Biaxial strain in the (100) plane required for a given volume per atom of Al8Co3Ir5 (Amm2)

Calculations with LDA in VASP 6.6.1 are used to find the biaxial strain in the (100) plane that brings the volume per atom of Al8Co3Ir5 (Amm2) to 12.552 Å³ within 0.020 Å³. Calculations are available only at the following settings: -1, 0, +1 and +2 %.

At 0 %, the initial run gives 12.417 Å³.

The value so far is too low. Since stretching a crystal usually gives it more volume, the next run uses +1 %, which gives 12.554 Å³.

The result agrees with the target of 12.552 Å³ within the tolerance, so no further runs are needed.